The task: find which of 9 crystals of space group I4mm reaches a formation energy of -0.362 eV/atom, within 0.090 eV/atom, calculating one candidate at a time with PBE in CP2K 2026.2.

Each candidate comes with a known mean atomic mass, listed below.

```
candidate   mean atomic mass (u)
VMoO5                      32.41
Ta2W2Mo                   165.11
MgTi2PbO6                  42.32
BaSrIrO4                   68.74
WMoN2                      76.95
AlBiTeO2                   79.11
LuCo2SiGe                  78.71
Hf2TiNb2N5                 66.07
NaLuVO4                    44.70
```

The choice is guided by earlier results for crystals of space group I4mm: where the mean atomic mass is higher, the formation energy is mostly higher as well. The first result, for Hf2TiNb2N5, is -1.529 eV/atom. Too low. Moving to a higher mean atomic mass, the next candidate is AlBiTeO2 (79.11 u), which yields -1.288 eV/atom. The value is too low, so Ta2W2Mo is tried next for its higher mean atomic mass of 165.11 u. It gives -0.131 eV/atom. Of all three runs, the one closest to the goal was that of Ta2W2Mo, at -0.131 eV/atom. By the results so far and the guiding rule, the crystal sought should have a mean atomic mass between 79.11 u and 165.11 u, yet no candidate still untried lies there, and the search ends.